This exercise finds the shear strain between [100] and [010] giving Fe5Pt2Ru (Cmmm) a mean nearest-neighbour distance of 2.6157 Å, within 0.0010 Å. All runs are MACE-MPA-0 calculations in MACE. The calculations can be set up for the following settings and no others: 0, +0.75, +1.5 and +2.25 %.

The search begins at 0 %, with a result of 2.6246 Å.

The first result, taken at an end of the range, was too high. This leaves only one direction open. Running with +0.75 % gives 2.6162 Å.

The value is close enough to the target, so the search ends after two runs.